Picking a crystal from crystals that contain tellurium by its effective electron mass

Which of 10 crystals that contain tellurium had an effective electron mass of 0.21 mₑ, within 0.02 mₑ? To find out, we calculated the effective electron mass of one candidate at a time, using LDA in CP2K. As a first step, done beforehand, the crystal structures had been relaxed with PBE+D3(BJ). For each candidate, the minimum direct gap was available from earlier calculations, and we gathered these values into the table below.

```json
[
  {"candidate": "Al4TeSe2S (P3m1)", "minimum direct gap (eV)": 1.1},
  {"candidate": "Sb2Te3 (Pnma)", "minimum direct gap (eV)": 0.4},
  {"candidate": "MoTeSe (R3m)", "minimum direct gap (eV)": 1.4},
  {"candidate": "Ga2In2TeS3 (Cm)", "minimum direct gap (eV)": 0.5},
  {"candidate": "Mo2TeSe3 (P3m1)", "minimum direct gap (eV)": 0.9},
  {"candidate": "BiSbTe2S (R3m)", "minimum direct gap (eV)": 0.5},
  {"candidate": "Bi2Sb2Te3S3 (Cm)", "minimum direct gap (eV)": 0.4},
  {"candidate": "CuTe2Cl (P2_1/c)", "minimum direct gap (eV)": 0.6},
  {"candidate": "Mo2TeS3 (Imm2)", "minimum direct gap (eV)": 0.7},
  {"candidate": "Bi4Te3Se3 (Pm)", "minimum direct gap (eV)": 0.6}
]
```

From earlier results we knew that, for crystals that contain tellurium, the effective electron mass mostly rose with the minimum direct gap. So when we needed a larger effective electron mass, we looked at candidates with a larger minimum direct gap. The first candidate was Mo2TeSe3, and its effective electron mass came out as 0.62 mₑ. This was too high, so next we chose a crystal with a smaller minimum direct gap: Sb2Te3, whose minimum direct gap is 0.4 eV. It gave 0.20 mₑ. Since this matched the target of 0.21 mₑ closely enough, we had found the crystal we wanted.